Calculations with PBE in GPAW 26.7.0 are used, one candidate at a time, to find which of 12 films with (010) faces has an ionisation energy of 7.7 eV to within 0.1 eV. For each candidate, the band gap is already known from earlier calculations and is given in the following table.

```
candidate         crystal structure                     film  band gap (eV)
Al2GaAs3(010)                  Imm2                    6.1 Å          0.343
SiO2(010)                    Pna2_1                   14.3 Å          3.777
Ge2SnTe2S(010)                   Cm                    6.3 Å          0.561
BaCl2(010)                     Pnma                    4.7 Å          5.732
Ca4TeCI2(010)                  C2/m                   10.4 Å          0.549
In4SbAsP2(010)                   Cm                    8.7 Å          0.942
RbAuBr3(010)                   C2/m                    7.5 Å          1.234
GeO2(010)                      Pbcn                    8.1 Å          1.278
Ge2Sn(010)                     Imm2          6.4 Å, H-capped          0.735
Si2GeC(010)                      Cm                    6.9 Å          0.326
Mg3Zn4Cd2O9(010)                  –  15 Å, Cd at the surface          0.890
Al3AsP2(010)                   Imm2                    5.9 Å          0.230
```

The choice of the next candidate draws on earlier results for films with (010) faces: there, a larger band gap mostly accompanies a higher ionisation energy. With BaCl2(010) as the first candidate, the result is 7.9 eV. Too high a result points to a smaller band gap, and SiO2(010), at 3.777 eV, is calculated next, yielding 8.1 eV. The result for SiO2(010) moved away from the target, against the rule of thumb, so band gap is not all that counts. The search continues. Next comes RbAuBr3(010), chosen for its smaller band gap of 1.234 eV because the last result was too high, and it yields 6.5 eV. Next comes GeO2(010), chosen for its larger band gap of 1.278 eV because the last result was too low, and it yields 7.7 eV. Since the result is close enough to the target of 7.7 eV, this is the crystal sought, found after four runs.